The maximum gap near the Fermi level of 13 antimony-doped crystals is not yet known. One with 0.48 eV, within 0.05 eV, is wanted. They are calculated one at a time with r2SCAN+D4 in the unnamed code. Earlier calculations give the distance to the site's neighbours for each candidate. They are listed below.

| candidate | crystal structure | defect | mean distance to neighbours (Å) |
|---|---|---|---|
| ZnCdSi2P4 | I-4 | Sb-doped, cell of 40 atoms | 2.6745 |
| Mg2Zn3S5 | R3m | Sb-doped, cell of 40 atoms | 2.7013 |
| Sr5TeSe4 | I4/m | Sb-doped, cell of 40 atoms | 3.2856 |
| In3AsP2 | P3m1 | Sb-doped, cell of 24 atoms | 2.7499 |
| MgZnH4O4 | C2/m | Sb-doped, cell of 40 atoms | 2.3606 |
| Ga2TeSe2 | I4_1md | Sb-doped, cell of 30 atoms | 2.6263 |
| Cd2TeSe | R3m | Sb-doped, −1.2% biaxial strain in the (0001) plane, cell of 28 atoms | 2.7430 |
| MgSiP2 | I-42d | Sb-doped, cell of 64 atoms | 2.5341 |
| Ga2S3 | Cc | Sb-doped, cell of 40 atoms | 2.5850 |
| SiSe2 | Ibam | Sb-doped, cell of 48 atoms | 2.6156 |
| Mg2Si | antifluorite | Sb-doped, cell of 48 atoms | 2.7909 |
| In2S3 | R-3c | Sb-doped, cell of 40 atoms | 2.8306 |
| P2S7 | P-1 | Sb-doped, cell of 36 atoms | 2.4958 |

In antimony-doped crystals, distance to the site's neighbours and maximum gap near the Fermi level mostly move in opposite directions, according to earlier results. So a larger distance to the site's neighbours points to a smaller maximum gap near the Fermi level. This guides the choice. The first calculation, for Sb-doped P2S7, gives 1.13 eV. That is too high. The next candidate has a larger distance to the site's neighbours. It is Sb-doped Mg2Si, at 2.7909 Å, and it gives 0.28 eV. The linear estimate from the last two results is a distance to the site's neighbours of about 2.7215 Å. Among the remaining candidates, Sb-doped Mg2Zn3S5 is nearest, with 2.7013 Å. The result is 1.29 eV. By a straight line through the last two results, the target lies near a distance to the site's neighbours of 2.7732 Å. Sb-doped In3AsP2 comes closest among the rest (2.7499 Å) and gives 0.51 eV. Its value meets the target of 0.48 eV. This is the crystal that was looked for.